At which pressure does the density of LiTi3O4 (Cmmm) reach 5.24 g/cm³, within 0.02 g/cm³? Calculations with PBE in the unnamed code answer this. Calculations are available only at the following settings: 0, 5, 10, 15 and 20 GPa.

We start at 0 GPa and obtain 4.81 g/cm³. The value so far is too low. Since pressure raises the density, the next setting should lie on the side this indicates, so we try 5 GPa. It gives 4.93 g/cm³.

Taking the last two runs and joining them with a straight line, we expect the target at roughly 17.9 GPa. The closest available setting, 20 GPa, gives 5.24 g/cm³. The search therefore ends after three runs, since the result is within the tolerance.